## A search of films that contain arsenic for a given electron affinity

This experiment searches 9 films that contain arsenic for an electron affinity of 4.387 eV, allowing 0.030 eV either way. Each candidate is calculated separately with r2SCAN, using VASP 6.6.1. The geometries come from a prior relaxation with PBE, a method other than the one used for the properties.

The band gap of each candidate is known from earlier calculations and is listed in the table below.

```
candidate,crystal structure,film,band gap (eV)
CdSiAs2(110),I-42d,4.2 Å,1.2
TiTl2As2S6(10-10),P-3,11.4 Å,1.2
Mg2As2O7(110),C2/m,5.2 Å,3.8
Al3SbAs2(110),–,"12 Å, Sb at the surface",0.8
Ga5As3P2(11-20),R3m,6.0 Å,0.6
Al2AsP(11-20),P3m1,7.9 Å,2.1
Ga5As2P3(100),I-4m2,7.9 Å,1.4
Ge15As2N18(0001),–,"8 Å, As at the surface",1.2
AlIn2AsP2(100),Imm2,4.2 Å,2.2
```

Earlier results for films that contain arsenic show that those with a larger band gap mostly have a smaller electron affinity. This guides the choice of the next candidate.

Candidate 1 is Ga5As2P3(100), giving 3.997 eV.

Since the value is too low, the next crystal should have a smaller band gap. The choice is Ga5As3P2(11-20), at 0.6 eV, and it yields 4.767 eV.

Because the last result exceeds the target, CdSiAs2(110) is taken next for its larger band gap of 1.2 eV. Its result is 4.372 eV.

This crystal is the one that was looked for, so the search ends here.